Search for the thickness of a film with (10-10) faces at which Ti4Al2CN (P-3m1) reaches a given surface energy

At which thickness of a film with (10-10) faces does the surface energy of Ti4Al2CN (P-3m1) reach 2.831 J/m², within 0.001 J/m²? Calculations with PBEsol in Quantum ESPRESSO answer this. The available settings are 5.2, 7.8, 10.4 and 13 Å. Runs at other settings are not possible.

A first run at 7.8 Å yields 2.781 J/m². The result lies below the target, and a single run gives no direction. The run at 13 Å gives 2.834 J/m². The target lies between the results at 7.8 Å and 13 Å, so the next run is at 10.4 Å, between them. It gives 2.831 J/m². The result lies within the tolerance of the target, and the search stops after three runs.

Each run from this workflow appears below, in the sequence in which it was made.

\begin{tabular}{lr}
\hline
thickness (Å) & surface energy (J/m²) \\
\hline
7.8 & 2.781 \\
13 & 2.834 \\
10.4 & 2.831 \\
\hline
\end{tabular}